One of 16 crystals that contain vanadium with a longitudinal speed of sound of 6.125 km/s, within a tolerance of 0.100 km/s, is sought. The candidates are calculated in turn with PBEsol, using the unnamed code. Earlier calculations provide the volume per atom for every candidate. These values are collected in the following table.

| candidate | volume per atom (Å³) |
|---|---|
| TaVN (P3m1) | 11.81 |
| VNi2 (Immm) | 10.99 |
| TiVWSi6 (P2) | 13.17 |
| VIrO4 (Cmmm) | 10.12 |
| Nb2VNi (Ama2) | 14.74 |
| VWC (Pmn2_1) | 11.43 |
| ZrTiVN3 (P3m1) | 9.82 |
| HfVSn2O8 (Immm) | 11.67 |
| Ti2NbVN4 (Cmmm) | 9.39 |
| VRu3 (Cu3Au type) | 13.26 |
| Hf2TiVN4 (I4/mmm) | 10.36 |
| V6CN2 (P-31m) | 10.32 |
| V4Fe4BiSb3 (P-43m) | 15.88 |
| VMn2Si (Heusler) | 10.98 |
| ScVPb2O6 (Amm2) | 13.42 |
| Li2NbVO6 (P4/m) | 10.33 |

The choice is guided by a trend seen in earlier results for crystals that contain vanadium: among them, a larger volume per atom mostly goes with a lower longitudinal speed of sound. As the first candidate, VWC is taken. Its longitudinal speed of sound comes out as 6.653 km/s. To lower the result, a crystal with a larger volume per atom is required, and TaVN, with 11.81 Å³, is selected. It gives 6.262 km/s. This result is too high, so a crystal with a larger volume per atom is taken next: VRu3, with a volume per atom of 13.26 Å³. It gives 6.780 km/s. The calculation for VRu3 leads away from the target, contrary to the rule of thumb. Other factors besides the volume per atom must be involved, and the search is resumed. Since the value exceeds the target, a candidate with a larger volume per atom is chosen, namely Nb2VNi (14.74 Å³). The calculation yields 6.154 km/s. The target of 6.125 km/s is met within the tolerance, and the search among the crystals ends here.